## Among crystals of two elements, one crystal with the wanted elastic constant C11

Which of 12 crystals of two elements has an elastic constant C11 of 155.2 GPa, within 10.0 GPa? The elastic constant C11 is calculated with PET-MAD-S 1.6 in UPET, one candidate at a time. The table below lists the mean nearest-neighbour distance for each candidate, taken from earlier calculations.

<table>
<tr><th>candidate</th><th>structure</th><th>mean nearest-neighbour distance (Å)</th></tr>
<tr><td>TiP</td><td>rock salt</td><td>2.495</td></tr>
<tr><td>ThBi</td><td>CsCl type</td><td>3.415</td></tr>
<tr><td>BeTe</td><td>wurtzite</td><td>2.452</td></tr>
<tr><td>TaN</td><td>wurtzite</td><td>1.967</td></tr>
<tr><td>HgTe</td><td>wurtzite</td><td>2.840</td></tr>
<tr><td>V4Au5</td><td>I4/mmm</td><td>2.639</td></tr>
<tr><td>Si7Pb</td><td>I-42m</td><td>2.398</td></tr>
<tr><td>BaBr2</td><td>fluorite</td><td>3.343</td></tr>
<tr><td>LaBi</td><td>rock salt</td><td>3.328</td></tr>
<tr><td>CuHg</td><td>CsCl type</td><td>2.761</td></tr>
<tr><td>Nb4Cu3</td><td>P6/mmm</td><td>2.579</td></tr>
<tr><td>Si9Sn</td><td>R3m</td><td>2.373</td></tr>
</table>

Among crystals of two elements, a larger mean nearest-neighbour distance has in earlier results mostly gone with a lower elastic constant C11. The search makes use of this. For the first candidate, Si7Pb, the elastic constant C11 is found to be 119.9 GPa. As the value is below the target, Si9Sn is tried next, having a smaller mean nearest-neighbour distance (2.373 Å). It yields 149.5 GPa. This lies within the tolerance of the target, and the crystal is the one looked for. The search ends after two runs.